The question here is at which share of S replaced by Te the lattice parameter a of LaS (rock salt) reaches 6.2595 Å, within 0.0300 Å. We'll answer it with PET-OMAD-S calculations in UPET 0.3.1. The runs are limited to 0, 25, 50, 75 and 100 %, with nothing in between.

First try: 100 %, which gives 6.3899 Å. Here the first run already used the outermost setting and landed too high. With only one side left to try, we take 75 %, and the result is 6.2496 Å. That lands inside the tolerance around the target of 6.2595 Å, so we stop.